Locating a target electronic permittivity within a set of crystals of space group P-43m

To find a crystal among 10 crystals of space group P-43m with an electronic permittivity of 3.0 (within 0.1), candidates were calculated one after another at the PBEsol level using VASP. The band gap of each candidate is known from earlier calculations and is listed in the following table.

```
candidate  band gap (eV)
K5Na3S4            2.285
Cs4SeS4            1.472
Zn4Se3S            1.387
Na7LiO4            2.149
Mg3ZnTe4           1.837
Na7LiSe4           2.083
Be4TeSe3           1.857
Na7LiS4            2.537
NaLi7O4            4.518
Mg3ZnSe4           2.081
```

Since earlier results for crystals of space group P-43m show that a larger band gap mostly goes with a lower electronic permittivity, the candidates are chosen with this in mind. The search starts with Zn4Se3S, which yields an electronic permittivity of 7.1. The value lies above the target, and the next candidate, NaLi7O4, has a larger band gap of 4.518 eV. It yields 3.0. As this value agrees with 3.0 within the tolerance, this is the crystal sought, and the search ends here.